Calculations with SevenNet-0, run in SevenNet, were used to find the biaxial strain in the (001) plane that brings the volume per atom of Ni6Pd2SiGe7 (Pm) to 14.139 Å³, allowing a deviation of 0.005 Å³. Calculations for this entry are available only at -1, -0.5, 0, +0.5 and +1 %.

The search begins at +0.5 %, where the result is 14.205 Å³.
Given that stretching a crystal usually gives it more volume, a result that is too high calls for a move toward 0 %. The run there gives 14.176 Å³.
A straight line through the last two runs reaches the target at about -0.64 %. The nearest available setting is -0.5 %, which gives 14.149 Å³.
Still short of the target after a step in the right direction, the next run goes on to -1 % and gives 14.123 Å³.
No available setting reaches the target of 14.139 Å³ within the tolerance. It falls between the results of the neighbours -1 % and -0.5 %, of which -0.5 %, with 14.149 Å³, is the closer. Joining the two results with a straight line puts the target at approximately -0.69 %.